**A search among crystals of three elements for a given maximum zone-centre phonon frequency without LO shift**

The goal was to identify which of 10 crystals of three elements has a maximum zone-centre phonon frequency without LO shift of 648 cm⁻¹ to within 10 cm⁻¹. For this purpose, the maximum zone-centre phonon frequency without LO shift was calculated with PET-MAD-S 1.6 in UPET 0.3.1, one candidate after another. As a guide to the search, the table below lists the mean atomic mass of each candidate, which is already known.

\begin{tabular}{lrr}
\hline
candidate & structure & mean atomic mass (u) \\
\hline
CuAg5Sn2 & Pmm2 & 105.0 \\
ZrV3Rh12 & Im-3m & 92.4 \\
NbPSe4 & Cmmm & 73.3 \\
Zr4SiC3 & P6\_3/mmc & 53.6 \\
TlCdAg2 & Pmm2 & 133.1 \\
Mg5Cd3Se8 & P222 & 68.2 \\
Y3GaP4 & Pm-3m & 57.5 \\
Ba6NaSc & P-6m2 & 111.5 \\
Al2SbAs & Pmn2\_1 & 62.7 \\
InAgAu2 & F-43m & 154.2 \\
\hline
\end{tabular}

For crystals of three elements, a higher mean atomic mass has mostly been found alongside a lower maximum zone-centre phonon frequency without LO shift in earlier results, which informed the order in which candidates were examined.

The search started with TlCdAg2, whose maximum zone-centre phonon frequency without LO shift comes out as 135 cm⁻¹. The value falls short of the target, and we therefore selected Zr4SiC3, whose mean atomic mass of 53.6 u is lower. Its calculation gives 651 cm⁻¹. Its value matches the target of 648 cm⁻¹ within the tolerance, so this is the crystal that was sought.